Goal: a Debye temperature of 252 K for Pb (fcc), within 8 K, by choosing the share of Pb replaced by Ag. Method: PET-OMAD-S, run in UPET. Only the settings 0, 25, 75 and 100 % are open to us.

The starting point is 25 %. There the value is 94 K. The value lies below the target. One point does not fix the direction. So we try 100 % next, which gives 254 K. The target was 252 K. This result lies within the tolerance, so we stop after two runs. An interpolation between runs places exactly 252 K at about 99.1 %.